The longitudinal speed of sound of crystals that contain rhenium and the search for a target value

Using PET-OMAD-S in UPET 0.3.1, we calculate the longitudinal speed of sound of 11 crystals that contain rhenium one by one until a value of 4.868 km/s, within 0.100 km/s, is found. We begin from the mean nearest-neighbour distance of the candidates, taken from earlier calculations and given in the table that follows.

```
candidate  structure  mean nearest-neighbour distance (Å)
PtRe            Pmma                                2.677
OsRe7          P-6m2                                2.720
RhRe          P4/mmm                                2.664
Re3MoO12      P4/mmm                                1.868
ReMoO6        P6/mmm                                1.875
CrReO6          P4mm                                1.736
ReW2O9         P-3m1                                1.878
VAlRe2         F-43m                                2.627
ZrHfV2Re2       Pmma                                2.729
NbReSi4         C2/m                                2.616
CuRe          P4/mmm                                2.553
```

We know from earlier results that, within crystals that contain rhenium, a larger mean nearest-neighbour distance usually comes with a lower longitudinal speed of sound, and we let this guide the choice.

The first candidate is VAlRe2. Its longitudinal speed of sound is 5.096 km/s. Too high. Following the rule of thumb, we move to a larger mean nearest-neighbour distance and calculate PtRe (2.677 Å), which gives 4.850 km/s. With this value inside the tolerance, the search is complete after two runs, and this crystal is the one sought.